# Search over share of Te replaced by Sb for a set film height of MoTe2 (sheet)

The question is which share of Te replaced by Sb brings the film height of MoTe2 (sheet) to 3.81 Å, within 0.01 Å. Calculations with PBEsol in VASP 6.6.1 answer it. The available settings are 0, 4.17, 7.14 and 12.5 %. No others can be run.

The search starts at 4.17 %. The result is 3.79 Å.

The value falls short of the target. One run cannot show which way to go. A second run at 7.14 % gives 3.81 Å.

This meets the target of 3.81 Å within the tolerance. The search stops after two runs.